At which pressure does the Fermi velocity of Cd2AsI (P-6m2) come to 5.002 ×10⁵ m/s, within 0.010 ×10⁵ m/s? Runs with revPBE in GPAW 26.7.0 were made to find out. These calculations used structures relaxed previously with r2SCAN. Runs were possible only at the following settings: 0, 0.5, 1 and 2 GPa.

At 0 GPa, the first run gave 4.745 ×10⁵ m/s.

After the first run at an extreme setting gave a value that was too low, the search was limited to settings on one side. The result for 0.5 GPa was 4.813 ×10⁵ m/s.

A linear estimate from the last two runs put the target at about 1.89 GPa. The run was made at 2 GPa, the nearest available, and gave 4.996 ×10⁵ m/s.

This was within the tolerance, and the search ended after three runs.